The biaxial strain in the (110) plane is sought at which MgZnO2 (P4/mmm) has a volume per atom of 9.295 Å³ (tolerance 0.010 Å³). Runs are done with rigid-ion Morse in LAMMPS 22 Jul 2025. Runs can only be made at the following settings: 0, +0.8, +1.6 and +2.4 %.

At +0.8 %, the first calculation yields 9.384 Å³. Status: the value is too high. It is known that stretching a crystal usually gives it more volume. Setting 0 % lies on the side this indicates, and its result is 9.290 Å³. This is within tolerance of the target, and the search ends. From the runs, the setting for exactly 9.295 Å³ is estimated by interpolation at about +0.043 %.